## Tuning the density of MgZnO2 (P3m1) by biaxial strain in the (10-10) plane

Target: density of 4.229 g/cm³ for MgZnO2 (P3m1), within 0.008 g/cm³. Setting to vary: biaxial strain in the (10-10) plane. Calculations with PBE+D3 in SIESTA. Settings are limited to -2, -1, 0, +1 and +2 %. Other values cannot be run.

At 0 % the value is 4.149 g/cm³. The result is too low. From physics, stretching a crystal usually lowers its density. So the search goes to −1 %. It gives 4.191 g/cm³. From a straight line through the last two results: about −1.9 %. Nearest setting, −2 %, gives 4.227 g/cm³. This meets the target of 4.229 g/cm³. Done after three runs.

The runs above, listed in order:

| strain (%) | density (g/cm³) |
|---|---|
| 0 | 4.149 |
| −1 | 4.191 |
| −2 | 4.227 |